Locating a specified elastic constant C11 among crystals that contain cobalt

Target: an elastic constant C11 of 185.97 GPa, within 9.00 GPa, among 10 crystals that contain cobalt. Each candidate is calculated with PET-OMat-S in UPET 0.3.1, one after the other. For each candidate, the volume per atom is already known from earlier calculations:

```
candidate  structure  volume per atom (Å³)
Al9CdCoMo      P-6m2                16.747
CoNiPt          P3m1                12.762
CoRuMo4         R-3m                16.430
CoAuSn2           R3                20.180
Co6WMo        P4/mmm                11.527
Ti2Al3Co3        R3m                14.339
CoRuB2         I-4m2                 8.901
Al2Co          P-3m1                13.650
CoRhBiAs        P3m1                17.759
Co3Sn2SeS        R3m                16.278
```

Earlier results for crystals that contain cobalt show that those with a larger volume per atom mostly have a lower elastic constant C11. The search uses this to choose the next candidate.

First calculated is CoAuSn2. Its elastic constant C11 comes out as 121.70 GPa. Since the value is below the target, a crystal with a smaller volume per atom is chosen next. This is CoRhBiAs, at 17.759 Å³, and it gives 150.56 GPa. Linear estimate from the last two results: a volume per atom of about 14.789 Å³. Nearest candidate left: Ti2Al3Co3, with 14.339 Å³, giving 150.01 GPa. For Ti2Al3Co3, the result moved the wrong way. The volume per atom is therefore not the only factor, and the search continues. To raise the result, the search moves to a smaller volume per atom, choosing CoNiPt (12.762 Å³). Its result is 376.29 GPa. The last two results define a straight line that meets the target at a volume per atom of about 14.088 Å³. The nearest remaining candidate, Al2Co at 13.650 Å³, yields 180.11 GPa. The target is met by Al2Co, at 180.11 GPa, after five runs.